**Finding the biaxial strain in the (001) plane that gives VCrB7C (Pm) the wanted density**

The question is at which biaxial strain in the (001) plane the density of VCrB7C (Pm) reaches 4.38 g/cm³, within 0.01 g/cm³. I answer it with AM05 calculations in VASP. I can run the calculation at 0, +0.75, +1.5 and +2.25 % and at no other setting.

At +2.25 % the result is 4.20 g/cm³. It is known that stretching a crystal usually lowers its density. The value I have is too low, so I stepped to +0.75 % on the appropriate side and obtained 4.32 g/cm³. A linear estimate from the last two points puts the target near 0.00 %. I ran the closest setting, 0 %, and got 4.38 g/cm³. The result is within tolerance of the target, so no further runs are needed. Total: three runs.

All runs from the steps above appear below in chronological order.

```
strain (%)  density (g/cm³)
2.25                   4.20
0.75                   4.32
0                      4.38
```